Which of 12 films that contain oxygen has an electron affinity of 5.5 eV, within 0.1 eV? To answer this, the candidates are calculated one at a time with MS2 in GPAW 26.7.0. Before these calculations, the structures were relaxed with PBEsol. For each candidate, the band gap is already known from earlier calculations. The following table gives these values.

| candidate | crystal structure | film | band gap (eV) |
|---|---|---|---|
| Ti3S2O4(001) | – | 7 Å, S at the surface | 1.369 |
| SiO2(100) | rutile | 10.5 Å | 5.262 |
| TiGeO4(001) | I4_1/a | 10.2 Å | 2.953 |
| ZrTiO4(100) | C2/m | 12.1 Å | 3.472 |
| In2O3(0001) | R-3c | 9.7 Å | 1.677 |
| AlGaO3(10-11) | R-3 | 8.1 Å | 3.122 |
| ZnO(100) | P4_2/mnm | 11.0 Å | 0.987 |
| TiO2(001) | – | 7 Å, O at the surface | 1.925 |
| Sc2O3(100) | C2/m | 11.3 Å | 4.223 |
| Ti3Se2O4(001) | – | 7 Å, Se at the surface | 0.871 |
| Al2Ga2GeO8(001) | C2/m | 7.6 Å | 1.640 |
| LaCuTeO(100) | P4/nmm | 8.3 Å | 1.198 |

For films that contain oxygen, a larger band gap mostly goes with a smaller electron affinity. The search uses this as a guide.

The search begins with TiGeO4(001), which gives 4.5 eV.

This falls short of the target. The next crystal, In2O3(0001), has a smaller band gap of 1.677 eV. Its result is 4.9 eV.

The result is too low. The next candidate is ZnO(100), with a smaller band gap of 0.987 eV. It gives 4.7 eV.

The result for ZnO(100) moved away from the target. This goes against the rule of thumb. So the band gap is not all that counts. The search goes on. As the last result is too low, Ti3Se2O4(001), with a smaller band gap (0.871 eV), was calculated next and gave 5.5 eV.

That matches the target. No further crystal needs to be checked.